The minimum direct gap of 11 crystals that contain silicon is calculated one candidate at a time, with LDA+U in VASP 6.6.1, until one reaches 1.602 eV within 0.060 eV. Before these calculations, each structure was relaxed with r2SCAN.

The following table gives the known mean atomic mass of each candidate.

| candidate | structure | mean atomic mass (u) |
|---|---|---|
| HfSiSn2O8 | C2/m | 47.7 |
| Cu2SiSe3 | Cc | 65.3 |
| Mg2SiGeO6 | C2/m | 24.5 |
| HfSiGe2O8 | C2/m | 40.0 |
| ZnAg2SiS4 | Pmn2_1 | 54.7 |
| HfSiO4 | R-3m | 45.1 |
| Zr2HfSiO8 | C2/m | 43.1 |
| Li2ZnSiS4 | Pmn2_1 | 29.4 |
| HfTi2SiO8 | C2/m | 35.9 |
| ZnCu2SiS4 | Pmn2_1 | 43.6 |
| ZnAu2SiS4 | Pmn2_1 | 77.0 |

For crystals that contain silicon, earlier results link a higher mean atomic mass to a smaller minimum direct gap in most cases. The choice follows this rule. The first candidate is Cu2SiSe3, with a minimum direct gap of 0.593 eV. The value lies below the target, so HfSiO4 is chosen for its lower mean atomic mass, 45.1 u. It yields 1.568 eV. This meets the target within the tolerance, so the search ends here with this crystal.